Target: an ionisation energy of 4.508 eV, within 0.090 eV. Candidates: 15 films that contain germanium. Each is calculated in turn with r2SCAN, using VASP. The crystal structures were relaxed beforehand with PBEsol. Each candidate's band gap, as found in earlier calculations, is given in the table.

| candidate | crystal structure | film | band gap (eV) |
|---|---|---|---|
| Ge2Sn(11-20) | P-3m1 | 6.3 Å, H-capped | 1.316 |
| Ge2N2O(110) | Cmc2_1 | 19.7 Å | 2.555 |
| SiGe2Sn(11-20) | R3m | 6.2 Å, H-capped | 1.601 |
| Ge3C(11-20) | R3m | 3.6 Å | 0.609 |
| Sc2GeTe3Se(010) | Imm2 | 8.7 Å | 0.415 |
| Ge3Sn(010) | P2_1/m | 8.2 Å, H-capped | 1.386 |
| GeSe2(110) | I-42d | 8.2 Å | 1.748 |
| SiGe7(001) | C2/m | 8.0 Å, H-capped | 1.427 |
| Si3Ge(001) | P2/m | 6.7 Å, H-capped | 1.273 |
| Zn2GeSn2O8(100) | C2/m | 10.4 Å | 2.423 |
| Si2GeSnC2(010) | Cm | 3.4 Å | 1.578 |
| Si2Ge2H(010) | – | 13 Å, H-capped, H at the surface | 0.698 |
| Ge3TeSeS(010) | Cm | 5.9 Å | 0.655 |
| K3AuGe4(100) | Pmmn | 13.1 Å | 0.692 |
| CdGeP2(110) | I-42d | 4.0 Å | 1.463 |

Since earlier results for films that contain germanium mostly pair a larger band gap with a higher ionisation energy, the search is guided by the band gap.

The search starts with Ge3Sn(010), which gives 4.819 eV.

To lower the result, the next crystal has a smaller band gap: Si3Ge(001), 1.273 eV, giving 4.763 eV.

The result is above the target. A smaller band gap is needed, so Si2Ge2H(010) (0.698 eV) comes next and gives 4.528 eV.

That is the crystal we were looking for, found after three runs.